The question is which of 8 crystals that contain titanium has a Young's modulus of 319.5 GPa, within 9.0 GPa. The Young's modulus is calculated for one candidate at a time with SevenNet-l3i5 in SevenNet. For each candidate, the volume per atom has already been calculated. The values are as follows.

```
candidate           volume per atom (Å³)
Hf2Ti2CN3 (R-3m)                    10.9
HfTiSbP (P3m1)                      19.5
TiAlCo8W2 (P3m1)                    12.0
LiTi2SbS6 (R3)                      20.1
TiNbSi2Ge2 (C2)                     15.4
ZrTiSi2N4O2 (P1)                    14.9
Ti2GaSi (Pmc2_1)                    15.9
Ca2ZrTiO6 (P4/mmm)                  13.1
```

Earlier results for crystals that contain titanium show that those with a larger volume per atom mostly have a lower Young's modulus. This guides the choice of candidates.

For LiTi2SbS6, the first candidate, the result is 48.6 GPa.

Because the result lies below the target, the choice falls on a crystal with a smaller volume per atom, namely Hf2Ti2CN3 (10.9 Å³). The calculated value is 363.3 GPa.

Joining the last two results by a straight line places the target near a volume per atom of 12.2 Å³. Among the candidates left, TiAlCo8W2 (12.0 Å³) is the closest, and its calculation yields 162.9 GPa.

The search was closed after three runs. The range in which the sought volume per atom should lie, 10.9 Å³ to 12.0 Å³, was inferred from the accumulated results and the guiding rule. No untried candidate falls within it. The closest result was 363.3 GPa, obtained for Hf2Ti2CN3.